### The formation energy of crystals that contain indium: locating a target value

Which of the 11 crystals that contain indium has a formation energy of -0.280 eV/atom? A result within 0.050 eV/atom is accepted, and the formation energy is obtained for each candidate separately from PBEsol calculations in ABINIT 10.8.3. The search is guided by the mean atomic mass, which is known for each candidate and given in the table below.

```
candidate      structure  mean atomic mass (u)
Al5InN6             P3m1                 27.81
Al3Ga2InAs3P3         Cm                 54.41
GaInP2              Aem2                 61.62
AlGa2In3N6          P3m1                 49.58
YbIn2Sb2           P-3m1                129.24
AlIn5As2P4          P3m1                 72.90
Sc5InN6            P-6m2                 35.30
Sc2AlIn2N5          Imm2                 41.66
InAlN2                Pm                 42.45
ScAl2InO6           Imm2                 30.97
ZnIn2O4           spinel                 51.29
```

Earlier results for crystals that contain indium show a tendency for a higher mean atomic mass to go with a higher formation energy, and this tendency guides the search.

Al5InN6 is calculated first. The result is -1.204 eV/atom. As the result is too low, GaInP2 is taken next, its mean atomic mass of 61.62 u being higher. The calculation gives -0.291 eV/atom. This result is within the tolerance of the target, so the search among the crystals is complete.